The goal is a maximum atomic spin moment of 1.126 μB, within 0.090 μB. The candidates are 10 crystals that contain nickel. We compute them one by one using LAK in VASP. All structures had already been relaxed with PBE. The values here were calculated on those structures. From earlier calculations, we already know the density of states near the Fermi level of each candidate. Here they are.

```
candidate    structure  DOS within 0.2 eV of the Fermi level (states/eV per atom)
Fe4Co2NiPt        C2/m                                                      0.843
FeCo2Ni         P4/mmm                                                      0.650
FeNi3       Cu3Au type                                                      0.501
Mn2NiAuPb2         R3m                                                      0.401
FeNiPdPt          Cmmm                                                      0.690
GaNi2Ru        Heusler                                                      0.670
FeCoNi2           Pmm2                                                      0.603
CrFeNiPt          P4mm                                                      0.707
NdNi2Ge2        I4/mmm                                                      0.853
NiPt          I4_1/amd                                                      0.942
```

For crystals that contain nickel, a higher density of states near the Fermi level mostly goes with a smaller maximum atomic spin moment. That is what earlier results show. So it guides which candidate we pick.

We calculate Mn2NiAuPb2 first and get 4.214 μB. The value is above the target. Next comes a crystal with a higher density of states near the Fermi level: NiPt, at 0.942 states/eV per atom. Its result is 0.993 μB. A linear estimate from the last two points says the density of states near the Fermi level should be about 0.920 states/eV per atom. The closest remaining candidate is NdNi2Ge2, with 0.853 states/eV per atom. Its result is 2.882 μB. Here is where the search ends. The results so far, together with the rule we searched by, put the wanted crystal at a density of states near the Fermi level between 0.853 states/eV per atom and 0.942 states/eV per atom. None of the untried candidates falls in that window. The closest we got was NiPt, at 0.993 μB. That took three runs in total.